# Selecting from sheets that contain vanadium by maximum atomic spin moment

This search aims to identify, among 10 sheets that contain vanadium, one whose maximum atomic spin moment equals 0.708 μB within 0.030 μB. The maximum atomic spin moment of each candidate is computed individually with PBE+D3(BJ) in the unnamed code.

For each candidate, the density of states near the Fermi level has already been calculated. The values are as follows.

\begin{tabular}{lrr}
\hline
candidate & form & DOS within 0.2 eV of the Fermi level (states/eV per atom) \\
\hline
TiVTe4 & 2 layers & 0.57 \\
VSnSeS3 & 2 layers & 0.48 \\
TiVSnS6 & 2 layers & 0.38 \\
VBrO & single layer & 0.78 \\
V4Te6SeS & single layer & 0.64 \\
HfVS4 & 2 layers & 0.44 \\
NbVSnS6 & 2 layers & 0.40 \\
VSnS4 & 2 layers & 0.37 \\
VClO & single layer & 0.75 \\
Ta3VSe8 & single layer & 0.41 \\
\hline
\end{tabular}

The choice of the next candidate is guided by earlier results for sheets that contain vanadium, in which a higher density of states near the Fermi level is mostly accompanied by a larger maximum atomic spin moment.

For NbVSnS6, the first candidate, the result is 0.820 μB.

To bring the result down, a candidate with a lower density of states near the Fermi level is needed. The next calculation is for VSnS4, with a density of states near the Fermi level of 0.37 states/eV per atom, and gives 0.697 μB.

This satisfies the tolerance, so the crystal is the one sought. The search required two runs in total.